This section describes a search over 11 crystals of space group Cm that contain nitrogen. The target is a formation energy of −0.52 eV/atom, with a tolerance of 0.05 eV/atom, and each formation energy is computed with PBE in the unnamed code, one candidate at a time.

The table below lists the mean atomic mass of each candidate, which is already known.

```
candidate   mean atomic mass (u)
Nb2V2CN3                    42.7
Ga6SbAs3N2                  66.1
AlIn3P2N2                   57.7
YSc2In3N6                   50.6
TaCr5N6                     43.7
ScGa2N3                     37.7
Al2In6PN7                   54.5
ScBN2                       20.9
Ti2Nb3VN6                   42.5
YSc2Ga3N6                   39.3
YSc2Al3N6                   28.7
```

In crystals of space group Cm that contain nitrogen, as earlier results show, the formation energy is mostly higher when the mean atomic mass is higher. This served as our guide in the search.

The first candidate is ScGa2N3, and its formation energy comes out as −0.79 eV/atom. The result is below the target. We therefore pick TaCr5N6, whose mean atomic mass is higher at 43.7 u, and obtain −0.55 eV/atom. This crystal therefore meets the requirement, which completes the search after two runs.